This section describes a search for the strain along [100] under uniaxial stress at which the calculated minimum direct gap of Y2Si2O7 (P2_1/m) equals 5.335 eV within 0.005 eV. All runs used PBEsol as implemented in VASP. Runs are available at -2, -1, 0, +1 and +2 % and at no other settings.

We began at −1 %, which yields 5.320 eV.

This is too low, and since a single run does not indicate which direction to take, a second run was performed at −2 %. It gives 5.335 eV. The search therefore ends at −2 %, with 5.335 eV, after two runs.